This brief seeks the biaxial strain in its plane that brings the effective hole mass of SnSeS (single layer) to 0.365 mₑ within 0.006 mₑ, using PBE in CP2K 2026.2. Calculations are restricted to -1.6, -0.8, 0 and +0.8 %, with no values in between.

First run: 0.379 mₑ at 0 %.

As the value is too high and the direction is not yet known, the next run is at -0.8 %. It yields 0.362 mₑ. That meets the target of 0.365 mₑ within the tolerance, and the search stops after two runs.